# Mean nearest-neighbour distance of Fe7Co6Ni (P2/m) as a function of biaxial strain in the (001) plane

The aim was to find the biaxial strain in the (001) plane that brings the mean nearest-neighbour distance of Fe7Co6Ni (P2/m) to 2.4496 Å, within 0.0004 Å. I calculated it with PET-OMat-S in UPET. My runs can be set up at -1, -0.5, 0, +0.5 and +1 % and nowhere else.

The first run, at 0 %, gives 2.4571 Å.

The current value is too high. From physics, stretching a crystal usually moves its atoms apart. The next setting is therefore -0.5 %, and there the value is 2.4538 Å.

Drawing a straight line through the last two points puts the target at about -1.14 %. At -1 %, the closest available setting, the result is 2.4494 Å.

With this result the search is finished, after three runs in total.